I ask at which share of N replaced by As the lattice parameter a of InN (zinc blende) reaches 5.7778 Å, within 0.0600 Å, and answer this with PET-MAD-S 1.6 calculations in UPET. The settings available to me were 0, 25, 50, 75 and 100 %, and I have no results in between.

A first calculation at 25 % results in 5.2728 Å.

Since the result is too low and one run does not indicate the direction, I add a run at 75 %, which gives 5.8149 Å.

This is close enough to 5.7778 Å to meet the tolerance, and I stopped there.